The hunt for a set band gap among crystals of space group Pmn2_1

Among 11 crystals of space group Pmn2_1, the aim is one with a band gap of 1.596 eV, give or take 0.080 eV. The band gap is calculated with PBEsol+D3(BJ) in GPAW for one candidate after another. The atoms sit where a prior relaxation with r2SCAN placed them.

The table below lists the mean atomic mass of each candidate, known beforehand.

```
candidate    mean atomic mass (u)
Mg2GaAgS4                      44
Mg3Zn3Se4S2                    54
GaCd2AgS4                      66
Ga2SbAs                        84
GaAgHg2S4                      88
Ga2SeS                         63
Zn2GaAgS4                      55
Zn2SeS                         60
Al2SbAs                        63
In2SbAs                       107
Ga2AsN                         57
```

Previous results offer a hint for crystals of space group Pmn2_1: where the mean atomic mass is higher, the band gap is mostly smaller.

1. A calculation for GaAgHg2S4 opens the search and yields 0.224 eV.
2. Below the target, then. Next in line is Ga2AsN, chosen for its lower mean atomic mass of 57 u, and it gives 0.000 eV.
3. Against expectation, Ga2AsN lands further from the target. Clearly mean atomic mass alone does not decide the outcome, and the search continues. Since the value is below the target, Mg2GaAgS4 follows, its mean atomic mass of 44 u being lower. It returns 2.174 eV.
4. Going by a straight line through the last two results, the target should sit at a mean atomic mass of about 47 u. Next comes Mg3Zn3Se4S2 (54 u), giving 1.902 eV.
5. Since the value is above the target, Zn2GaAgS4 follows, its mean atomic mass of 55 u being higher. It returns 1.547 eV.

That matches the target of 1.596 eV, so this crystal is the one sought.